Selecting from films with (111) faces by their ionisation energies

Among 17 films with (111) faces, the task is to identify a crystal whose ionisation energy equals 3.769 eV within 0.200 eV. Each candidate in turn is calculated with HSE06@PBE in GPAW. The crystal structures were not relaxed with the method used for the properties but, in a preceding step, with PBE.

The following table collects the band gap of every candidate, taken from earlier calculations.

| candidate | crystal structure | film | band gap (eV) |
|---|---|---|---|
| CdF2(111) | fluorite | 15.8 Å | 5.04 |
| Cd3Br2F4(111) | – | 10 Å, Br at the surface | 3.12 |
| Si(111) | diamond | 18.9 Å, H-capped | 1.44 |
| RbKS(111) | – | 9 Å, K at the surface | 2.76 |
| SrF2(111) | fluorite | 10.2 Å | 8.32 |
| Ca2BrF3(111) | – | 13 Å, Br at the surface | 5.41 |
| Mg2Ge(111) | antifluorite | 3.7 Å | 1.10 |
| Li2Te(111) | antifluorite | 11.3 Å | 3.52 |
| Li2O(111) | antifluorite | 5.3 Å | 4.24 |
| Si4F(111) | – | 13 Å, H-capped, F at the surface | 1.50 |
| K2PtBr6(111) | Fm-3m | 12.2 Å | 2.37 |
| Ca2HF3(111) | – | 13 Å, H at the surface | 5.67 |
| Si4Br(111) | – | 13 Å, H-capped, Br at the surface | 1.50 |
| Si4Cl(111) | – | 13 Å, H-capped, Cl at the surface | 1.53 |
| Cs2SnCl6(111) | Fm-3m | 12.4 Å | 4.09 |
| PbF2(111) | fluorite | 13.8 Å | 5.66 |
| K2PdCl6(111) | Fm-3m | 11.5 Å | 2.54 |

Among films with (111) faces, earlier results show that those with a larger band gap mostly also have a higher ionisation energy. This trend guided the choice of candidates.

For K2PtBr6(111), the first candidate, the ionisation energy is 7.114 eV.

This is too high, so a crystal with a smaller band gap is tried next: Mg2Ge(111), whose band gap is 1.10 eV. It gives 3.783 eV.

With this result the search is complete: this crystal is the one that was looked for, and it took two runs to find it.